One at a time, 13 crystals that contain palladium are calculated with EAM in LAMMPS until one has a Debye temperature of 345.4 K, within 6.0 K.

Known values of volume per atom from earlier calculations:

| candidate | volume per atom (Å³) |
|---|---|
| NiPd (C2/m) | 13.12 |
| CoNi3Pd4 (R-3m) | 13.20 |
| Fe3Co3Ni3PdPt2 (Pm) | 11.87 |
| FeNi4Pd (P-3m1) | 11.84 |
| FeCo2Pd2 (R3m) | 12.89 |
| FeAuPd6 (P4/mmm) | 14.64 |
| AgAuPd2 (Pmm2) | 15.80 |
| Fe2Ni3Pd3 (Pm) | 12.74 |
| NiPd (Fd-3m) | 13.21 |
| Ni7Pd (Fm-3m) | 11.48 |
| Fe2CoNiPd2 (Amm2) | 12.68 |
| FeCoPd2 (Cmmm) | 13.23 |
| Fe4Pd (R-3m) | 12.18 |

For crystals that contain palladium, earlier results link a larger volume per atom to lower values of Debye temperature in most cases, which guides the choice of candidate.

The search starts with NiPd (Fd-3m): 307.6 K. The value is too low, so Fe2CoNiPd2 is tried next for its smaller volume per atom of 12.68 Å³. It gives 329.9 K. Through the last two results, a straight line meets the target near a volume per atom of 12.31 Å³. Fe4Pd, with 12.18 Å³, is closest of those left and gives 408.0 K. The results so far and the rule that guided the search place the wanted volume per atom between 12.18 Å³ and 12.68 Å³, but no untried candidate falls in that range. The closest result, after three runs, was that of Fe2CoNiPd2, at 329.9 K.